Finding a suitable ionisation energy among films with (0001) faces

We ask which of 11 films with (0001) faces has an ionisation energy of 10.046 eV, within 0.100 eV. The ionisation energy is calculated with PBE0@PBE in GPAW, one candidate at a time. Before these calculations, the crystal structures had been relaxed with PBEsol. For each candidate, the table below lists the band gap obtained in earlier calculations.

```
candidate       crystal structure                    film  band gap (eV)
AlGaO3(0001)                  R-3                   8.8 Å          6.279
In2O3(0001)                  R-3c                   4.9 Å          3.396
CaMg2Bi2(0001)              P-3m1                   7.6 Å          1.909
Al2O3(0001)                  R-3c                   8.7 Å          7.259
GaInO3(0001)                  R-3                   9.4 Å          4.207
Al2S3(0001)                  R-3c                   5.4 Å          3.654
Si3N4(0001)                P6_3/m                   4.4 Å          3.410
Al3GaO6(0001)                   –  9 Å, Ga at the surface          6.513
SiO2(0001)                 P3_121                   7.3 Å          6.296
CO2(0001)                  P3_121                   4.6 Å          8.509
MgGeO3(0001)                  R-3                   9.2 Å          6.270
```

For films with (0001) faces, earlier results indicate that the ionisation energy is mostly higher where the band gap is larger. This relation helps in choosing which candidate to try.

A first calculation on AlGaO3(0001) yields 8.347 eV.

This is too low, so a crystal with a larger band gap is chosen next: CO2(0001), with a band gap of 8.509 eV. It gives 11.058 eV.

The last two results, joined by a straight line, point to a band gap of about 7.677 eV. We take Al2O3(0001), whose band gap of 7.259 eV is closest, and obtain 8.383 eV.

The search can be summarised briefly. Its guiding rule and the values found so far indicate a band gap between 7.259 eV and 8.509 eV for the wanted crystal. No candidate left to try has a value in that window, and so the search concludes without a result. Across the three runs, the value nearest the mark was 11.058 eV, obtained for CO2(0001).